Calculations with r2SCAN+D3(BJ)-ATM in the unnamed code are used to track down the biaxial strain in the (0001) plane at which the mean nearest-neighbour distance of YGa3O6 (R3) comes to 1.9332 Å, allowing a margin of 0.0010 Å. Because runs can only be performed at -3, -2, -1 and 0 %, the question comes down to choosing among these settings.

A first calculation at 0 % yields 1.9593 Å.

It is known that stretching a crystal usually moves its atoms apart. Since the value found so far is too high, the search shifts accordingly to -1 %, where the result is 1.9503 Å.

A straight line through the last two runs reaches the target at about -2.9 %. The nearest available setting is -3 %, which gives 1.9332 Å.

The result sits close enough to the target to count as a hit, and the search finishes after three runs.